The question here is at which pressure the Debye temperature of ZrN (rock salt) reaches 684 K, within 1 K, and we answer it with PBEsol calculations in VASP. The settings open to us are 0, 2.5, 5 and 10 GPa, and no runs are possible in between.

The first run, at 0 GPa, gives 671 K.

The first run used the setting at the very end of the range, and its result came out too low. That leaves only the settings on one side of it, so the next run used 5 GPa, which gave 684 K.

This lies within the tolerance of the target, so the search ends here, after two runs.